ZrTiSn2Te8 (P2/m): setting the mean nearest-neighbour distance by biaxial strain in the (100) plane

The goal is the biaxial strain in the (100) plane at which ZrTiSn2Te8 (P2/m) has a mean nearest-neighbour distance of 2.8473 Å, to within 0.0006 Å. Runs use PBE+D3(BJ) in GPAW. Runs are restricted to -0.8, 0, +0.8 and +1.6 %, and no other settings can be requested.

We start at 0 % and obtain 2.8429 Å. The current result is too low, and stretching a crystal usually moves its atoms apart. The search therefore moves to +0.8 % and obtains 2.8457 Å. From a linear estimate the target lies at about +1.26 %. Running at the nearest setting, +1.6 %, yields 2.8487 Å. No setting reaches the target. +0.8 % and +1.6 % are neighbouring settings whose results bracket 2.8473 Å, but neither lies within the tolerance. The closer one is +1.6 %, with 2.8487 Å. A straight line between the two results reaches the target at about +1.23 %.